### Finding the biaxial strain in the (001) plane that gives YH3 (Fm-3m) a target strain normal to the plane

This work finds, by PBEsol calculations with GPAW, the biaxial strain in the (001) plane for which the strain normal to the plane of YH3 (Fm-3m) equals 3.61 % to within 0.40 %. The accessible settings are limited to -2.4, -1.2, +1.2 and +2.4 %.

At -2.4 %, the initial calculation yields 4.40 %.

At this stage the result is too high. It is known that a crystal that is stretched in a plane usually gets thinner across it. The search therefore moves to +1.2 %, which yields -2.14 %.

The target lies between the results at -2.4 % and +1.2 %, so -1.2 % is tried next. It gives 2.31 %.

No setting meets the tolerance. The target of 3.61 % lies between the results for the neighbouring settings -2.4 % and -1.2 %, yet neither is close enough. The closest is -2.4 %, with 4.40 %. A straight line between the two results reaches the target at about -1.9 %.